Sb2TeSeS (R3m): finding the biaxial strain in the (0001) plane that gives a target band gap

The question addressed by these G0W0@PBE calculations in VASP is at which biaxial strain in the (0001) plane the band gap of Sb2TeSeS (R3m) equals 0.66 eV, within a tolerance of 0.01 eV. All crystals were first relaxed with PBE+D3(BJ), and the calculations were then performed on the relaxed structures. Only the settings -0.75, 0, +0.75 and +1.5 % were available for the runs.

Starting from 0 %, the first result is 0.64 eV. This is too low, and a single run does not show which direction to go, so a second run is made at +0.75 %. It gives 0.57 eV. Since the change was in the wrong direction, the next calculation goes to the other side, to -0.75 %, and gives 0.67 eV. This is within the tolerance of the target, so the search ends here.